## Finding the biaxial strain in the (001) plane at which Mn3Co3Sn2 (P-4m2) reaches a target density of states near the Fermi level

Target: a density of states near the Fermi level of 1.17 states/eV per atom for Mn3Co3Sn2 (P-4m2), within 0.01 states/eV per atom. Setting to vary: biaxial strain in the (001) plane. Each value is calculated with PBEsol in GPAW 26.7.0. Only -2.4, -1.6, -0.8 and 0 % can be used as settings.

The first run is at 0 %. It gives 1.14 states/eV per atom. As the first run was made at an end of the range and fell short, there is just one direction left to explore. Trying -0.8 % gives 1.17 states/eV per atom. This meets the target of 1.17 states/eV per atom. The search took two runs.